The question for AlGa2AsN4 (P-4m2) is which pressure gives a lattice parameter c of 9.377 Å within 0.008 Å. Runs with PET-OMat-S in UPET settle it. Calculations can be done at 0, 3, 6, 9 and 12 GPa only, which sets the resolution of the answer.

Starting from 12 GPa, the calculation returns 9.288 Å. The value so far is too low. Since pressure usually shortens the lattice parameters, the next run moves to 6 GPa. It gives 9.353 Å. The straight line through the last two results meets the target at roughly 3.8 GPa. Running at the nearest setting, 3 GPa, gives 9.394 Å. Neither 3 GPa nor 6 GPa meets the tolerance, although the target of 9.377 Å lies between their results and the two settings are neighbours. The closest result is 9.394 Å, from 3 GPa. Drawing a straight line between both results gives about 4.2 GPa for the target.